We search 8 crystals of four elements for one with a volume per atom of 23.6 Å³ within 0.4 Å³, calculating volume per atom with r2SCAN in the unnamed code for one candidate at a time. The candidates and their known mean atomic mass:

```
candidate    structure  mean atomic mass (u)
RuMoSiC           P3m1                    59
NaLiSb2Se4      P2_1/m                    74
ZnCdSeS           Pmm2                    72
LaZnSbS         P4/nmm                    90
HfTa2Nb2Ge5        R3m                   109
LaZnNi2Si         I4mm                    70
BaCa3Cl4F4        I4mm                    40
Al10Ni3PtRh         Pm                    50
```

Earlier results for crystals of four elements show that a higher mean atomic mass mostly accompanies a larger volume per atom. This trend guides the choice of candidates.

Initial candidate: LaZnSbS, with 25.6 Å³. The next candidate, NaLiSb2Se4, has a lower mean atomic mass of 74 u, chosen because the last result was too high. Its result is 25.4 Å³. Since the result is too high, the next candidate has a lower mean atomic mass. LaZnNi2Si, with 70 u, gives 16.9 Å³. The value falls short of the target. ZnCdSeS, whose mean atomic mass is higher at 72 u, is calculated next. It gives 23.9 Å³. The crystal therefore matches the target of 23.6 Å³ within tolerance, after four runs.